The question here is what biaxial strain in its plane brings the mean nearest-neighbour distance of WSe2 (single layer) to 2.5532 Å, to within 0.0020 Å. Calculations with Stillinger-Weber in LAMMPS answer it. For this check, the available settings are 0, +1, +2 and +3 %, so the answer has to come from one of those.

Starting at 0 % gives 2.5116 Å. Stretching a crystal usually moves its atoms apart. Given that the value is too low, +2 % is the sensible next setting, and it gives 2.5403 Å. Drawing a straight line through the last two results puts the target near +2.9 %. I ran the nearest setting, +3 %, and got 2.5544 Å. Close enough to the target of 2.5532 Å. Done after three runs.